We look for a minimum optical phonon frequency of 20.6 cm⁻¹, within 4.0 cm⁻¹, among 10 crystals that contain gallium. The candidates are calculated one after the other with PBEsol, run in the unnamed code.

The table below gives the mean atomic mass of each candidate, which is known in advance.

| candidate | structure | mean atomic mass (u) |
|---|---|---|
| Ga3B2Sb5 | R3m | 83.96 |
| AlGaBi2 | I-42d | 128.67 |
| AlGa3InSb5 | R3m | 95.98 |
| Ga2In4Sb3As3 | P3m1 | 99.06 |
| AlGaInN3 | Cm | 42.26 |
| ScGa2In3N6 | Cm | 51.08 |
| GaBP2 | P-4m2 | 35.62 |
| Ga5Sb3As2 | Imm2 | 86.37 |
| GaAlSb2 | C222 | 85.06 |
| Ga2InN3 | Imm2 | 49.38 |

Earlier results for crystals that contain gallium show that those with a higher mean atomic mass mostly have a lower minimum optical phonon frequency. We use this to guide the choice. We start the search with Ga5Sb3As2 and obtain 48.9 cm⁻¹. That is too high, so next we pick a crystal with a higher mean atomic mass: Ga2In4Sb3As3, at 99.06 u. It gives 24.4 cm⁻¹. That value is near enough to the target, and we stop here with this crystal.